At what strain along [11-20] under uniaxial stress does the density of ZrTaN2 (P-6m2) come to 11.013 g/cm³, within 0.007 g/cm³? This is settled by calculations with PBE in VASP. Runs could be performed at -2.25, -1.5, -0.75 and 0 % and at no other settings.

The first run, at 0 %, gives 10.965 g/cm³. It is known that stretching a crystal usually lowers its density. As the current value is too low, the next run uses -0.75 % and gives 11.009 g/cm³. With this value inside the tolerance, no further runs are needed.